## Screening crystals that contain silicon by effective electron mass

Among 12 crystals that contain silicon, we look for an effective electron mass of 0.30 mₑ within 0.01 mₑ, running TASK calculations in VASP for one candidate at a time. We relax the crystal structures with HSE06 before these calculations. For each candidate, the band gap is already known from earlier calculations:

```
candidate           band gap (eV)
SnSiO4 (F-43m)                5.2
Si3N4 (P6_3/m)                6.0
Mg2SiGeO6 (C2/m)              5.8
Si3Sn3N8 (C2)                 2.5
Si3Ge3N8 (C2)                 4.4
Hf3Si3N8 (C2)                 2.8
SiC (P6_3mc)                  3.0
TiSiO4 (F-43m)                5.2
ZnAlGaSiAs4 (I-4)             2.2
ZnGa2SiAs4 (I-42m)            1.7
Si5SnN8 (Pm)                  4.4
Si2N2O (Cmc2_1)               7.4
```

Among crystals that contain silicon, a larger band gap mostly goes with a larger effective electron mass, according to earlier results. The search uses this to pick candidates.

The first candidate is Si3Ge3N8, and its effective electron mass comes out at 0.42 mₑ.

The result is too high, so we move to a crystal with a smaller band gap: SiC, with 3.0 eV. It gives 0.33 mₑ.

A linear estimate from the last two results suggests a band gap of roughly 2.5 eV. The closest remaining candidate is Si3Sn3N8, with 2.5 eV, whose calculation yielded 0.31 mₑ.

With this result the crystal matches 0.30 mₑ, and the search stops after three runs.